The question considered is which pressure brings the lattice parameter a of Pt3Te4 (R-3m) to 3.9922 Å, with a tolerance of 0.0010 Å. It is answered by PBEsol calculations in VASP. The search is restricted to the computed settings, namely 0, 0.5, 1 and 2 GPa.

The first run, at 0 GPa, gives 3.9952 Å.
As pressure usually shortens the lattice parameters, and the value obtained so far was too high, the search continued with 1 GPa. The result was 3.9859 Å.
From the last two points, a linear estimate puts the target at roughly 0.32 GPa. The nearest setting is 0.5 GPa, where the result is 3.9904 Å.
No setting meets the tolerance. The target of 3.9922 Å lies between the results for the neighbouring settings 0 GPa and 0.5 GPa, but neither is close enough. The closer of the two is 0.5 GPa, with 3.9904 Å. A straight line between the two results reaches the target at about 0.31 GPa.